ZnCd2WN4 (Pc): setting the band gap by biaxial strain in the (001) plane

The task is to find the biaxial strain in the (001) plane at which the band gap of ZnCd2WN4 (Pc) reaches 2.664 eV, within 0.008 eV. We answer this with GLLB-SC calculations in GPAW. The crystal structures had been relaxed with r2SCAN before these calculations. Calculations are limited to this set: -1.5, -0.75, 0, +0.75 and +1.5 %.

The first setting is 0 %, which gives 2.594 eV. We are below the target and do not yet know which way to go, so we also run at +0.75 %. That gives 2.552 eV. A linear estimate from the last two runs points to about -1.25 %. We take -1.5 %, the closest available setting, and get 2.660 eV. That falls within the tolerance, so the search is finished.

All runs from this page are collected below, in the order in which they were done.

| strain (%) | band gap (eV) |
|---|---|
| 0 | 2.594 |
| 0.75 | 2.552 |
| -1.5 | 2.660 |